Biaxial strain in the (001) plane as a means of setting the volume per atom of Pb3C (P-4m2)

For Pb3C (P-4m2), the question is which biaxial strain in the (001) plane brings the volume per atom to 27.25 Å³, within 0.05 Å³. This is answered by calculations with PBEsol in VASP 6.6.1. Runs are limited to 0, +1, +2 and +3 %, and no intermediate settings are available.

We begin at 0 %, which gives 26.88 Å³. So far the value is too low. It is known that stretching a crystal usually gives it more volume. The search therefore moves to +1 %, which gives 27.22 Å³. This lies within the tolerance, and the search is complete after two runs in total.